Among 11 crystals of two elements, we looked for one with a Drude plasma energy of 7.535 eV, within 0.200 eV. The Drude plasma energy was calculated with PBE in FLEUR, candidate by candidate. The geometries came from an earlier relaxation with PBEsol.

Earlier calculations gave the Fermi velocity of each candidate. The table lists them.

```
candidate         mean Fermi velocity (×10⁵ m/s)
YZn (CsCl type)                              2.9
NbC (rock salt)                              8.2
TiSi (rock salt)                             3.5
AgAu (P4/mmm)                               12.1
ZrB (rock salt)                              6.5
CaHg (CsCl type)                             7.9
HfN (rock salt)                             11.0
GaAg (WC type)                              11.7
LuAu (CsCl type)                             7.2
CuPt (R-3m)                                  7.6
TaNb (CsCl type)                             5.4
```

For crystals of two elements, earlier data linked Fermi velocity and Drude plasma energy. A higher Fermi velocity mostly came with a higher Drude plasma energy. That guided which candidate we tried. The first candidate was ZrB. Its Drude plasma energy came out as 6.806 eV. Below the target. A crystal with a higher Fermi velocity was needed. We took CuPt (7.6 ×10⁵ m/s), which gave 7.111 eV. Fitting a straight line to the last two results gave a Fermi velocity of about 9.1 ×10⁵ m/s. The next run was on NbC, with 8.2 ×10⁵ m/s. The value was 7.602 eV. That result lay within the tolerance. This was the crystal looked for, found after three runs.